Calculations with EAM, performed in LAMMPS, are used to determine the share of Ni replaced by Cu at which Co3Ni5 (P2/m) attains a Young's modulus of 200.9 GPa, to within 2.0 GPa. The set of settings at which calculations were possible is limited to 0, 20, 60, 80 and 100 %.

At 60 %, the initial run yields 180.8 GPa. This value is too low. Since a single run does not indicate in which direction to proceed, a second calculation is made at 0 %, which yields 202.0 GPa. The result is therefore within the tolerance, and the search concludes.